Calculations in SIESTA with LDA are used here. They should find the pressure at which Al2PBr (R-3m) reaches a Fermi velocity of 7.09 ×10⁵ m/s, within 0.01 ×10⁵ m/s. Each run must use one of the listed settings. These are 0, 0.5, 1, 1.5 and 2 GPa.

First try: 0 GPa. This gives 6.87 ×10⁵ m/s. The first run used the setting at one end of the range. Its result was too low. Only settings on one side remain, so 1 GPa comes next. It gives 6.99 ×10⁵ m/s. By a straight line through the last two points, the target lies at about 1.83 GPa. The run at 2 GPa, the nearest setting, gives 7.10 ×10⁵ m/s. It meets the tolerance. In total the search took three runs.